Adjusting thickness of a film with (11-20) faces to reach a target band gap in MgZnCdO3 (P3m1)

At which thickness of a film with (11-20) faces does MgZnCdO3 (P3m1) have a band gap of 1.19 eV, to within 0.02 eV? Calculations with PBEsol in GPAW are used to answer this. At present, the calculations can be carried out at 5, 6.6, 8.3 and 10 Å only.

The search begins at 6.6 Å, which gives 1.37 eV. The result lies above the target. To find out which way to move, a second run is made at 10 Å, giving 1.12 eV. With the target between the values at 6.6 Å and 10 Å, a run at 8.3 Å follows, giving 1.20 eV. Here the result falls within the tolerance around the target 1.19 eV, and the search ends.